We searched for the thickness of a film with (110) faces that brings the mean nearest-neighbour distance of ZnS (zinc blende) to 2.243 Å within 0.003 Å, using r2SCAN in the unnamed code. The calculations are limited to 3.9, 7.7, 11.6 and 15.4 Å.

The run at 11.6 Å comes first and gives 2.289 Å. The value is too high. With only one point, the direction is unclear, so we try 15.4 Å, which gives 2.299 Å. The step went astray. At 7.7 Å, on the other side, the result is 2.272 Å. Right direction, too short a step. Going on to 3.9 Å gives 2.244 Å. The target, 2.243 Å, is met within tolerance, and the search ends.

The runs described above, in sequence:

| thickness (Å) | mean nearest-neighbour distance (Å) |
|---|---|
| 11.6 | 2.289 |
| 15.4 | 2.299 |
| 7.7 | 2.272 |
| 3.9 | 2.244 |